Goal: find the share of Si replaced by Sn at which the volume per atom of SiGe (zinc blende) is 24.4 Å³, give or take 0.4 Å³. The calculations are done with PBEsol in the unnamed code. The available settings are 0, 25, 50, 75 and 100 %, and no others can be run.

Starting at 100 %, we get 28.6 Å³. With the first run at one end of the range and its value too high, the remaining choices all lie on one side. Running 50 % gives 24.6 Å³. That lands within the tolerance, so we are done after two runs.